# Finding the biaxial strain in the (001) plane that gives TiO2 (rutile) a chosen maximum zone-centre phonon frequency without LO shift

At what biaxial strain in the (001) plane does the maximum zone-centre phonon frequency without LO shift of TiO2 (rutile) come to 730.6 cm⁻¹, give or take 2.0 cm⁻¹? This search answers the question with PBE calculations run in VASP 6.6.1. Runs are available at 0, +0.75, +1.5 and +2.25 % and at no other settings.

The first run, at 0 %, gives 769.4 cm⁻¹. With the first run at a limit of the range and its value too high, the remaining choices all lie on one side. The run at +1.5 % yields 743.5 cm⁻¹. Fitting a straight line through the last two runs, we expect the target near +2.25 %. The closest setting available is +2.25 %, and there the result is 731.5 cm⁻¹. With 731.5 cm⁻¹ at +2.25 %, the target is met, and the search ends after three runs.